### Dependence of the band gap of AlIn3AsP3 (P3m1) on strain along [0001] under uniaxial stress

Calculations with r2SCAN in GPAW are used to identify the strain along [0001] under uniaxial stress that brings the band gap of AlIn3AsP3 (P3m1) to 1.07 eV, within 0.01 eV. For this purpose, computations are limited to the values -0.75, 0, +0.75 and +1.5 %.

The first run, at +1.5 %, gives 0.91 eV.
At the limit of the range the value obtained was lower than required. The search therefore moves inward to +0.75 %, for which the calculation gives 1.00 eV.
The last two runs, joined by a straight line, indicate the target at roughly +0.17 %. The closest setting that can be used is 0 %, where the result is 1.07 eV.
The target is thereby reached within the tolerance, and the search closes after three runs.